# Screening crystals that contain gallium by elastic constant C33

Which of 10 crystals that contain gallium has an elastic constant C33 of 202.67 GPa, within 9.00 GPa? The elastic constant C33 was calculated with SevenNet-0 in SevenNet 0.13.0, one candidate at a time.

Earlier calculations give the following values of volume per atom for the candidates.

| candidate | structure | volume per atom (Å³) |
|---|---|---|
| GaIn3Sb2As2 | P3m1 | 31.4 |
| Ga2SbAs | P-4m2 | 26.7 |
| GaIn4AsP4 | R3m | 25.9 |
| GaB3Sb2As2 | P3m1 | 18.0 |
| Zn2AlGa3O8 | R-3m | 10.5 |
| AlGaIn2O6 | P-6m2 | 11.6 |
| LuGaO3 | R-3 | 11.8 |
| Al2Ga5Sb4As3 | R3m | 27.3 |
| Ga2Ni2N | P4/mmm | 11.6 |
| ScGaAu2Se4 | P-3m1 | 26.2 |

Earlier results for crystals that contain gallium show that those with a larger volume per atom mostly have a lower elastic constant C33. This guides the choice of the next candidate. The search begins with Ga2SbAs, which gives 71.52 GPa. Too low, so we looked for a smaller volume per atom. The choice is GaB3Sb2As2, whose volume per atom is 18.0 Å³, and the result is 171.48 GPa. Since the value is too low, the next candidate should have a smaller volume per atom. That is LuGaO3, at 11.8 Å³, and it yields 253.76 GPa. After three runs, the search stops without a match. Going by the results so far and the rule that guided the search, the crystal we want should have a volume per atom between 11.8 Å³ and 18.0 Å³, but none of the candidates not yet computed falls in that range. The closest result came from GaB3Sb2As2, at 171.48 GPa.